At which strain along [110] under uniaxial stress does the transverse strain of NbCo2Pt (P4/mmm) come to -0.6 %, within 0.1 %? This is determined here by calculations with PBEsol, carried out in VASP. Only the settings -2, -1, +1 and +2 % were available for the runs.

At -1 %, the first calculation gives a value of 0.3 %.

At this point the result is too high. It is known that a crystal that is stretched in one direction usually shrinks across it. This points the search toward +2 %, where the value is -0.6 %. This is within the tolerance of the target, so the search ends here.